**Selection among crystals of space group Pm-3m that contain boron by linear thermal expansion coefficient at 300 K**

Among 10 crystals of space group Pm-3m that contain boron we look for a crystal whose linear thermal expansion coefficient at 300 K is 8.81 ×10⁻⁶/K to within 0.20 ×10⁻⁶/K. Each candidate is calculated separately with PBEsol, using Quantum ESPRESSO 7.5.

The table below gives the shear modulus of every candidate, taken from earlier calculations.

| candidate | shear modulus (GPa) |
|---|---|
| YRh3B | 96.96 |
| Sc3PbB | 70.80 |
| BaB6 | 134.71 |
| Sc3SnB | 73.41 |
| CaB6 | 83.46 |
| Sc3TlB | 57.94 |
| Sc3InB | 57.37 |
| LaB6 | 133.78 |
| SrB6 | 111.42 |
| Ti3AlB | 105.17 |

For crystals of space group Pm-3m that contain boron, earlier results suggest that a higher shear modulus usually comes with a smaller linear thermal expansion coefficient at 300 K, so the choice follows that trend.

We start with Ti3AlB, which gives 6.38 ×10⁻⁶/K. Since the value falls short of the target, we turn to a crystal with a lower shear modulus, Sc3SnB (73.41 GPa). Its result is 8.88 ×10⁻⁶/K. This crystal is the one sought, and the search ends.